### Finding the biaxial strain in the (001) plane that gives Sn (I4_1/amd) a chosen volume per atom

For Sn (I4_1/amd), the task is to locate the biaxial strain in the (001) plane that gives a volume per atom of 26.2 Å³, with a tolerance of 0.1 Å³. The runs are done with PET-OMAD-S in UPET. The calculations can only be run at the following settings: -2.4, -1.6, -0.8 and 0 %.

At 0 %, the starting point, the result is 26.8 Å³.

As stretching a crystal usually gives it more volume, and the present value is too high, the search moves towards -1.6 %. With this setting we obtain 26.2 Å³.

This result is close enough to the target of 26.2 Å³, and the search stops after two runs.